At which share of Ti replaced by Sn does the lattice parameter b of ZrTiO4 (Pmma) reach 3.14 Å, within 0.01 Å? MACE-MPA-0 calculations in MACE answer this. Calculations are available only at 0, 25, 50, 75 and 100 %.

Run one, at 100 %: 3.27 Å. Starting from an end of the range gave a value that was too high. All remaining settings lie on one side, and 50 % is next. The result is 3.21 Å. Still short of the target after a step in the right direction. Going on to 0 % gives 3.14 Å. The result lies close enough to 3.14 Å, within the tolerance, and the search is complete.